Which of 11 crystals of three elements has a band gap of 0.20 eV, within 0.04 eV? We calculated the band gap with PBE in PySCF, one candidate at a time. The structures used here had been relaxed with PBEsol.

The table gives the mean atomic mass, known beforehand for all candidates.

| candidate | structure | mean atomic mass (u) |
|---|---|---|
| Ta3Si2Ge4 | C2 | 99 |
| TlBiS2 | R-3m | 119 |
| Ga2AsP | P-4m2 | 61 |
| NaLiO | half-Heusler | 15 |
| InCu2Au | P3m1 | 110 |
| GaAlSb2 | P3m1 | 85 |
| MoTeO6 | P4cc | 40 |
| ZnPd5Se | P4/mmm | 97 |
| Si6GeSn | P-42m | 45 |
| GdPtBi | half-Heusler | 187 |
| AlIn2As3 | Cc | 80 |

We guided the choice by a trend seen in earlier results for crystals of three elements. Those with a higher mean atomic mass mostly show a smaller band gap. We began with GdPtBi, which gives 0.00 eV. To raise the result, we chose TlBiS2, whose mean atomic mass is lower (119 u). This gives 0.20 eV. The result is within the tolerance, so the search ends with this crystal after two runs.